This part of the report searches for the share of C replaced by Cl that gives TiNbCN (R3m) a lattice parameter a of 3.1319 Å, within 0.0040 Å, based on calculations with PET-MAD-S 1.6 in UPET. Only the settings 0, 7.69, 14.29 and 25 % were available for the runs.

Starting at 25 %, the calculation returns 3.1591 Å. Run one used an end setting and came out too high. That leaves settings on one side only. Next is 14.29 %, which gives 3.1332 Å. Since this result lies within the tolerance, the search was complete after two runs.